One candidate at a time, CHGNet 0.3.0 calculations in the chgnet package give the maximum zone-centre phonon frequency without LO shift of 9 crystals that contain platinum until one reaches 284 cm⁻¹, within 20 cm⁻¹. Candidates with their known mean atomic mass:

```
candidate     structure  mean atomic mass (u)
LiPt2       cubic Laves                   132
K2PtC2            P-3m1                    59
RbKPt2O3           R-3m                    80
PtBi          NiAs type                   202
ZnPt3        Cu3Au type                   163
InPt3        Cu3Au type                   175
ScPtSb     half-Heusler                   121
Cu3Pt        Cu3Au type                    96
GdPtSb     half-Heusler                   158
```

In earlier results on crystals that contain platinum, mean atomic masses and maximum zone-centre phonon frequencies without LO shift mostly move in opposite directions: a higher mean atomic mass, a lower maximum zone-centre phonon frequency without LO shift. That guides the choice. A first run on RbKPt2O3 returns a maximum zone-centre phonon frequency without LO shift of 705 cm⁻¹. Above target, so ScPtSb is chosen for its higher mean atomic mass of 121 u. It yields 101 cm⁻¹. Joining the last two results by a straight line points to a mean atomic mass of roughly 109 u. Cu3Pt lies nearest with 96 u and yields 182 cm⁻¹. The search ends without a match. Judging by the results so far and the rule behind the search, the wanted crystal should have a mean atomic mass between 80 u and 96 u. None of the untried candidates falls in that range. The closest result was that of Cu3Pt, at 182 cm⁻¹.